Target: a bulk modulus of 252.3 GPa, within 8.0 GPa, among 14 crystals of four elements. Each candidate is calculated in turn with PET-OMat-S in UPET. The candidates and their mean nearest-neighbour distance, taken from earlier calculations:

| candidate | structure | mean nearest-neighbour distance (Å) |
|---|---|---|
| MgZn2Cd3S6 | P3m1 | 2.46 |
| FePb2TeSe2 | P3m1 | 2.91 |
| TaVTe5Se3 | P1 | 2.73 |
| Al3NiCuRu | P4mm | 2.54 |
| Hf3Ti3Cr2N8 | Immm | 2.11 |
| Hf2TiNbN4 | Pmmm | 2.20 |
| CsLiBrCl | P4/nmm | 2.72 |
| Al3InB2P6 | Cm | 2.17 |
| TiTaSi3Ge | C2 | 2.58 |
| Nb3Co2NiRu6 | Pmm2 | 2.67 |
| TiMnAl2O6 | R3 | 1.91 |
| YSc2Al2N5 | C2/m | 2.14 |
| GaIn4As3P2 | R3m | 2.58 |
| AlGa5In2As8 | Cm | 2.51 |

Earlier results for crystals of four elements show that those with a larger mean nearest-neighbour distance mostly have a lower bulk modulus. This was used to guide the choice.

TaVTe5Se3 is calculated first. Its bulk modulus comes out as 38.0 GPa. Too low. Next comes Hf3Ti3Cr2N8, whose mean nearest-neighbour distance is smaller (2.11 Å). Result: 247.3 GPa. The crystal sought has been found.